The aim is to find, among 9 films with (010) faces that contain oxygen, a crystal whose ionisation energy is 6.99 eV within 0.07 eV. Each candidate is calculated in turn with PBEsol in GPAW.

The table below gives the band gap of each candidate. All values come from earlier calculations.

| candidate | crystal structure | film | band gap (eV) |
|---|---|---|---|
| HfO2(010) | P2_1/c | 10.4 Å | 1.9 |
| HfTiO4(010) | P2_12_12 | 10.1 Å | 2.9 |
| Y2HfSiO7(010) | Cm | 9.2 Å | 4.0 |
| ZrHfO4(010) | Pc | 15.1 Å | 3.5 |
| GeTe2O6(010) | P2_1/c | 13.7 Å | 2.5 |
| TaAlO4(010) | Pbcn | 5.6 Å | 4.4 |
| ZrO2(010) | Pnma | 6.0 Å | 4.9 |
| MgZn2O3(010) | Imm2 | 4.8 Å | 1.9 |
| Cd2SnO4(010) | Pbam | 10.0 Å | 0.7 |

For films with (010) faces that contain oxygen, earlier results link the band gap to the ionisation energy. Those with a larger band gap mostly have a higher ionisation energy. The search makes use of this trend.

For MgZn2O3(010), the first candidate, the ionisation energy is 5.93 eV.

The value lies below the target. The next choice is HfTiO4(010), with a larger band gap of 2.9 eV. It gives 6.79 eV.

Drawing a straight line through the last two results gives a band gap near 3.1 eV. ZrHfO4(010), with a band gap of 3.5 eV, is the nearest candidate left and yields 7.09 eV.

The search ended without a match after three runs. Based on the results so far and the search rule, the sought crystal should have a band gap between 2.9 eV and 3.5 eV. None of the untried candidates falls in this range. The closest result was that of ZrHfO4(010), with 7.09 eV.